Among 8 crystals of three elements, one with a mean nearest-neighbour distance of 2.7969 Å, within 0.0300 Å, is sought. Candidates are calculated one at a time with r2SCAN in VASP. Known values of mean atomic mass for the candidates:

| candidate | structure | mean atomic mass (u) |
|---|---|---|
| NaLiS2 | P6_3/mmc | 23.51 |
| Mg2SnO4 | spinel | 33.05 |
| Si3SnO8 | C2/m | 27.58 |
| Ti3Ta2Cu5 | P3m1 | 82.32 |
| GeSe2O6 | P2_1/c | 36.29 |
| CaCo2O4 | Cmcm | 31.71 |
| Ag3SBr | R3 | 87.11 |
| Ag2PdSn | P3m1 | 110.22 |

The choice is guided by earlier results for crystals of three elements: where the mean atomic mass is higher, the mean nearest-neighbour distance is mostly larger as well.

Calculated first, Ti3Ta2Cu5 gives 2.6438 Å.

Too low. Moving to a higher mean atomic mass, the next candidate is Ag3SBr (87.11 u), which yields 2.5827 Å.

Against the rule of thumb, Ag3SBr moved the result away from the target. The mean atomic mass alone does not decide, and the search continues. To raise the result, a crystal with a higher mean atomic mass is required, and Ag2PdSn, with 110.22 u, is selected. It gives 2.7820 Å.

The search therefore ends here with the crystal sought.